Finding the biaxial strain in the (001) plane that gives Si2GeO6 (C2) a chosen volume per atom

We want to know at which biaxial strain in the (001) plane the volume per atom of Si2GeO6 (C2) comes to 14.15 Å³, allowing a deviation of 0.03 Å³. Calculations with PBE in VASP give the answer. Calculations are available at 0, +1, +2 and +3 % and at no other settings.

The search begins with a run at 0 %, which gives 13.71 Å³. We know that stretching a crystal usually gives it more volume. With the current value too low, this points to +1 % as the next setting, which gives 13.93 Å³. A straight line through the last two runs reaches the target at about +2.0 %. The nearest available setting is +2 %, which gives 14.15 Å³. That is close enough to 14.15 Å³, and no further runs are needed.